The aim of this search is to find which of 11 crystals of three elements has a transverse speed of sound of 3.340 km/s, within 0.080 km/s. The transverse speed of sound is calculated with PET-OMat-S in UPET 0.3.1 for one candidate at a time. The following table collects the mean nearest-neighbour distance of every candidate, taken from earlier calculations.

| candidate | mean nearest-neighbour distance (Å) |
|---|---|
| Hg5Se3S2 (I-4m2) | 2.6525 |
| HfWN2 (Imm2) | 2.2171 |
| PbAs2O6 (P-31m) | 1.9518 |
| Ag2RhIr (P3m1) | 2.7201 |
| TiCu4Mo (F-43m) | 2.5560 |
| GaAlSb2 (R3m) | 2.6930 |
| W2MoSi6 (Immm) | 2.6078 |
| Cd5Te4Se (R3m) | 2.8114 |
| MnCoSb (I-4m2) | 2.5178 |
| ZrHf3N4 (C2/m) | 2.2564 |
| Al2InP3 (Cmc2_1) | 2.4119 |

Among crystals of three elements, earlier results show that those with a larger mean nearest-neighbour distance mostly have a lower transverse speed of sound. This trend guided the choice of candidates.

The first candidate is Cd5Te4Se, and its transverse speed of sound comes out as 1.574 km/s.

This is too low, so a crystal with a smaller mean nearest-neighbour distance is tried next: ZrHf3N4, whose mean nearest-neighbour distance is 2.2564 Å. It gives 3.341 km/s.

This value meets the target within the tolerance, so this crystal is the one being looked for.